# Setting the band gap of GaCuS2 (I-42d) through the choice of share of S replaced by Te

Calculations with r2SCAN in the unnamed plane-wave code determine at which share of S replaced by Te the band gap of GaCuS2 (I-42d) reaches 0.86 eV within 0.03 eV. Calculations are available only at 0, 25, 50, 75 and 100 %.

The calculation at 0 % comes first and gives 1.25 eV. With the first run at an end of the range and its value too high, the remaining candidates all lie on one side. 25 % comes next and yields 0.97 eV. The result moved toward the target without reaching it, so we continue to 50 %, which gives 0.92 eV. A straight line through the last two runs reaches the target at about 80 %. The nearest available setting, 75 %, gives 0.77 eV. No setting meets the tolerance. The target 0.86 eV lies between the results for the neighbouring settings 50 % and 75 %, and neither is close enough. The closest is 50 %, with 0.92 eV. Linear interpolation reaches the target at about 60 %.